**Maximum zone-centre phonon frequency without LO shift of HfS2 (CdI2 type) as a function of strain along [1-100] under uniaxial stress**

For HfS2 (CdI2 type), the strain along [1-100] under uniaxial stress is sought that gives a maximum zone-centre phonon frequency without LO shift of 332.05 cm⁻¹, with a tolerance of 0.50 cm⁻¹. All runs use r2SCAN+D3(BJ)-ATM in the unnamed plane-wave code. Only the settings -2, -1, 0, +1 and +2 % are available for the calculations.

Run 1, at 0 %, gives 334.10 cm⁻¹. The value exceeds the target, and one run does not show which way to go, so -2 % is tried next. It gives 338.83 cm⁻¹. The last two runs, joined by a straight line, place the target at about +0.9 %. At +1 %, the nearest setting available, the result is 331.82 cm⁻¹. This meets the target of 332.05 cm⁻¹ within the tolerance, and the search stops here.

For reference, the complete set of runs is given below in the order of execution.

```
strain (%)  max. phonon at Γ, no LO shift (cm⁻¹)
0                                         334.10
-2                                        338.83
1                                         331.82
```